## Selection from crystals that contain tin by mean nearest-neighbour distance

One candidate at a time, the mean nearest-neighbour distance of 14 crystals that contain tin is calculated with revPBE in SIESTA until one comes to 3.420 Å, within 0.060 Å. The table below lists the mean atomic mass already known for each candidate.

| candidate | structure | mean atomic mass (u) |
|---|---|---|
| Zn2SnPb | Pm | 114.17 |
| Sn3TeSeS | Imm2 | 99.13 |
| InNi6Sn | P4/mmm | 73.21 |
| BaSnO3 | cubic perovskite | 60.81 |
| CaSn3 | Cu3Au type | 99.05 |
| La2BeSnO6 | R-3 | 50.15 |
| NiSn | R-3m | 88.70 |
| Ni3CuAu2Sn6 | P-3m1 | 112.15 |
| InSn | P4/mmm | 116.76 |
| SrTi2SnO6 | Amm2 | 39.81 |
| WSnO5 | I4mm | 54.65 |
| InSn3 | I4/mmm | 117.74 |
| Si2GeSn | P3m1 | 61.88 |
| CdSnSeS | Pmm2 | 85.54 |

In earlier results for crystals that contain tin, the mean nearest-neighbour distance is mostly larger when the mean atomic mass is higher. This is used to choose the next candidate.

1. Run 1 is La2BeSnO6. Its mean nearest-neighbour distance is 2.043 Å.
2. The result falls short of the target. Next is a crystal with a higher mean atomic mass, InSn3 (117.74 u), which gives 3.403 Å.

This is the crystal sought, and the search ends.